The question was which of these 9 crystals of four elements has a volume per atom of 15.447 Å³, give or take 0.500 Å³. I ran the candidates one by one with PBE in GPAW.

For guidance I used the mean atomic mass, which is known for all of them:

<table>
<tr><th>candidate</th><th>structure</th><th>mean atomic mass (u)</th></tr>
<tr><td>TaReMo2P4</td><td>Pmm2</td><td>85.4</td></tr>
<tr><td>TlBiSeS</td><td>P4/mmm</td><td>131.1</td></tr>
<tr><td>CdHg3Se2S2</td><td>P3m1</td><td>117.0</td></tr>
<tr><td>Cs2CdHgF6</td><td>Fm-3m</td><td>69.3</td></tr>
<tr><td>CoPd3Si3Ge</td><td>Pm</td><td>66.9</td></tr>
<tr><td>Si5Ge2SnC4</td><td>Pm</td><td>37.7</td></tr>
<tr><td>Sc3Hf3FeTe2</td><td>Amm2</td><td>109.0</td></tr>
<tr><td>BaCaTi2O6</td><td>Amm2</td><td>36.9</td></tr>
<tr><td>MgCdGe2P4</td><td>I-4</td><td>50.7</td></tr>
</table>

The choice follows a trend seen for crystals of four elements: where the mean atomic mass is higher, the volume per atom is mostly larger too.

I started with MgCdGe2P4, which gave 22.848 Å³. Too high. Next was BaCaTi2O6, with a lower mean atomic mass of 36.9 u. The result was 12.673 Å³. From the last two results, a linear estimate suggests a mean atomic mass of about 40.7 u. So I ran Si5Ge2SnC4, whose mean atomic mass of 37.7 u is closest. That gave 15.416 Å³. This one fits, so I stopped here.